Task: find the biaxial strain in the (001) plane that brings the in-plane stress of Ba3Zr2HfO9 (Cmmm) to -10.528 GPa. The result may deviate by 1.000 GPa. We compute with PBEsol in VASP. Only the following settings can be computed: -3, -1.5, +1.5 and +3 %.

The first run is at -1.5 %. It gives -6.056 GPa. The value so far is too high. We know that more stretching needs more tensile stress. The next setting is therefore -3 %. It gives -13.211 GPa. Setting -3 % and setting -1.5 % sit next to each other. Their results enclose -10.528 GPa. Neither is within the tolerance. We report -3 %, which gives -13.211 GPa. The target would be reached at about -2.4 % by linear interpolation.